**Selecting among single layers by ionisation energy**

To find which of 12 single layers reaches an ionisation energy of 6.719 eV within 0.100 eV, the candidates are calculated one after another with GPAW at the HSE06@PBE level. The crystal structures used here had previously been relaxed with PBEsol.

For each of the candidates, the band gap has already been calculated in earlier work, and these values are collected in the table below.

```
candidate,band gap (eV)
Hf3Se5S,1.709
Zr2SeS3,1.652
Hf3SnS8,1.020
NaNbCl6,3.997
YBiCl2O2,4.966
ZnSiBr6,3.618
Zn2In2O5,2.901
Sb2SeS2,1.410
Bi6Te6Se2S,1.413
ZnSnCl6,4.543
CdGeCl6,4.038
SnI2,2.639
```

For single layers, earlier results show that the band gap and the ionisation energy mostly rise together, with a larger band gap usually coinciding with a higher ionisation energy, and the search made use of this.

The first calculation, for ZnSnCl6, returns 8.952 eV. Too high a result leads next to Hf3Se5S, whose band gap of 1.709 eV is smaller, and the calculation gives 6.883 eV. On a linear estimate from the two latest results, the target corresponds to a band gap of roughly 1.484 eV, so Bi6Te6Se2S (1.413 eV), the closest of those left, is calculated next and yields 5.706 eV. A straight line through the last two points indicates a band gap of about 1.668 eV, and Zr2SeS3, whose band gap of 1.652 eV is the nearest among the rest, returns 6.503 eV. After four runs, the search ends without a match. Both the accumulated results and the selection rule point to a band gap between 1.652 eV and 1.709 eV for the sought crystal, but no remaining candidate lies in this range, and the nearest result, 6.883 eV, belongs to Hf3Se5S.